**Screening crystals of space group P3m1 that contain carbon for a given elastic constant C12**

This section searches 11 crystals of space group P3m1 that contain carbon for an elastic constant C12 of 46.7 GPa, with a tolerance of 5.0 GPa. The elastic constant C12 of each candidate is computed in turn with MACE at the MACE-MPA-0 level.

Earlier calculations provide the volume per atom for all candidates, as listed below.

| candidate | volume per atom (Å³) |
|---|---|
| Si5Ge5C2 | 18.0 |
| NbAlCO | 12.6 |
| Si2GeSnC2 | 15.8 |
| AlWMoC | 13.1 |
| Si7PbC8 | 11.5 |
| TaNb3SiC3 | 12.6 |
| Ge11C | 21.6 |
| TiVCN | 9.2 |
| HfW2Mo3C6 | 10.7 |
| Mo2Si3C5 | 11.4 |
| Ta2VWC2 | 12.9 |

Among crystals of space group P3m1 that contain carbon, a larger volume per atom has mostly gone together with a lower elastic constant C12 in earlier results, and the choice was made accordingly.

AlWMoC is calculated first. Its elastic constant C12 is 165.8 GPa. Since the value is too high, the next candidate should have a larger volume per atom. Si5Ge5C2 (18.0 Å³) is chosen and gives 61.1 GPa. The result is too high, so a crystal with a larger volume per atom is chosen next: Ge11C, with 21.6 Å³. It gives 45.0 GPa. With this result the search is complete: this crystal is the one required.